For CrFeO3 (R-3), we seek the biaxial strain in the (0001) plane at which the volume per atom equals 9.907 Å³ within 0.020 Å³, using PBE calculations in the unnamed code. For reference, the available settings are -2, -1, 0, +1 and +2 %, and no others.

The search starts at +1 %, with a result of 10.107 Å³. So far the result is too high, and stretching a crystal usually gives it more volume. The search therefore continues with 0 %, and the value becomes 10.007 Å³.

From the last two runs, a linear estimate gives roughly -1.0 %. The next run is at -1 %, the nearest available setting, with a result of 9.907 Å³. The value of 9.907 Å³ at -1 % is close enough to 9.907 Å³, so the search ends here after three runs.